Finding the strain along [001] under uniaxial stress that gives TaNbC2 (C2/m) a set mean nearest-neighbour distance

PET-OMat-S calculations in UPET are used to find the strain along [001] under uniaxial stress at which TaNbC2 (C2/m) has a mean nearest-neighbour distance of 2.2278 Å, to within 0.0005 Å. Calculations can be done at -1.6, -0.8, 0, +0.8 and +1.6 % only.

The first run, at 0 %, gives 2.2335 Å. The last result is too high, and stretching a crystal usually moves its atoms apart. The next run therefore uses −0.8 % and gives 2.2312 Å. On a straight line through the last two runs, the target falls at about −1.98 %. The run at −1.6 %, closest to that, gives 2.2275 Å. This is within the tolerance, so the search ends.